**Selecting from crystals of space group Cm by band gap**

Using VASP with PBEsol, we screen 12 crystals of space group Cm one by one for a band gap of 0.474 eV within 0.070 eV. Each candidate's mean atomic mass is available beforehand:

```
candidate      mean atomic mass (u)
TaWO3                         82.56
Hg5SeS4                      121.02
Al5In2Sb4AsP2                 70.60
In5Ag3Au2Bi2                 142.47
Ta2MoSi5Ge                    74.55
In3B3AsN5                     43.49
Zn4SeS3                       54.58
YAl4Ga3N8                     32.38
Y2AlGaN4                      41.32
Al3GaSb4                      79.71
Sc4AsN3                       37.10
Al6GaAs6N                     49.65
```

Earlier results for crystals of space group Cm show that a higher mean atomic mass mostly goes with a smaller band gap, which guides the choice.

1. For Sc4AsN3, the first candidate, the band gap is 0.983 eV.
2. Since the value lies above the target, we turn to Al6GaAs6N, whose mean atomic mass is higher at 49.65 u. It gives 0.611 eV.
3. Linear estimation suggests a mean atomic mass of about 54.27 u. Among those left, Zn4SeS3 (54.58 u) is closest, with a result of 1.778 eV.
4. Zn4SeS3 departs from the expected trend, moving away from the target. Factors beyond the mean atomic mass matter, and the search continues. To lower the result, the next candidate has a higher mean atomic mass: Hg5SeS4 at 121.02 u, yielding 0.000 eV.
5. Since the value lies below the target, we turn to TaWO3, whose mean atomic mass is lower at 82.56 u. It gives 0.000 eV.
6. The value is too low. Al5In2Sb4AsP2, with a lower mean atomic mass (70.60 u), gives 0.493 eV.

This is the crystal sought, found after six runs.